The gap between filled and empty levels of magnesium-doped crystals that contain selenium: a screening study

The task is to find, among 8 magnesium-doped crystals that contain selenium, a crystal with a gap between filled and empty levels of 1.2 eV, within 0.1 eV. Candidates are calculated one at a time with PBE in VASP. Previously calculated values of distance to the site's neighbours are as follows.

```
candidate,crystal structure,defect,mean distance to neighbours (Å)
Zn3CdSe4,P-43m,"Mg-doped, cell of 32 atoms",2.573
GaInSeS,–,"Mg-doped, sheet, cell of 36 atoms",2.571
NaTiCu3Se4,P-43m,"Mg-doped, cell of 36 atoms",2.599
CdSe,wurtzite,"Mg-doped, cell of 36 atoms",2.608
Cu2ZnSnSe4,I-4,"Mg-doped, cell of 32 atoms",2.591
ZnSe,wurtzite,"Mg-doped, cell of 36 atoms",2.568
BiSbTe2Se,–,"Mg-doped, sheet, cell of 20 atoms",2.908
Zn2SeS,P3m1,"Mg-doped, +3% biaxial strain in the (0001) plane, cell of 36 atoms",2.537
```

Among magnesium-doped crystals that contain selenium, those with a larger distance to the site's neighbours have mostly had a smaller gap between filled and empty levels in earlier results, and the search uses this as a guide.

The first candidate is Mg-doped NaTiCu3Se4, with a calculated gap between filled and empty levels of 0.0 eV. The value lies below the target, so Mg-doped Zn2SeS, whose distance to the site's neighbours is smaller at 2.537 Å, is calculated next. It gives 1.4 eV. A straight line through the last two results puts the target at a distance to the site's neighbours of about 2.546 Å. Of the remaining candidates, Mg-doped ZnSe comes nearest (2.568 Å) and gives 1.2 eV. The search ends here, since this crystal meets the target within the tolerance.